The question is what biaxial strain in the (0001) plane brings the strain normal to the plane of Mn2HgIr4Ge (R-3m) to -2.11 %, give or take 0.30 %. It is settled by PET-OMat-S calculations in UPET. The available settings are -3, -1.5, +1.5 and +3 %, and no others.

Starting at -1.5 %, the value comes out at 1.73 %.
+1.5 % is tried next because the value so far is too high and a crystal that is stretched in a plane usually gets thinner across it. The result is -1.29 %.
A straight line through the two latest points meets the target at roughly +2.3 %. Next is +3 %, the nearest available, giving -2.29 %.
This is close enough, and the search ends.

For reference, the runs above in the order they were made.

| strain (%) | normal strain (%) |
|---|---|
| -1.5 | 1.73 |
| 1.5 | -1.29 |
| 3 | -2.29 |